We determine the pressure for which the lattice parameter a of TaNbSe3 (P2_1/m) comes to 6.53 Å, within 0.01 Å, by a sequence of calculations with PBE in VASP 6.6.1. At settings other than 0, 2, 4 and 6 GPa, no runs could be done.

At 0 GPa, the first calculation yields 6.66 Å. The current result is too high, and pressure usually shortens the lattice parameters. This fixes the side on which the next setting is chosen. At 2 GPa the calculation gives 6.58 Å.

A straight line fitted through the two latest points meets the target near 3.2 GPa. The closest setting available, 4 GPa, yields 6.53 Å. The result therefore agrees with the target of 6.53 Å within the tolerance, and no further run is needed.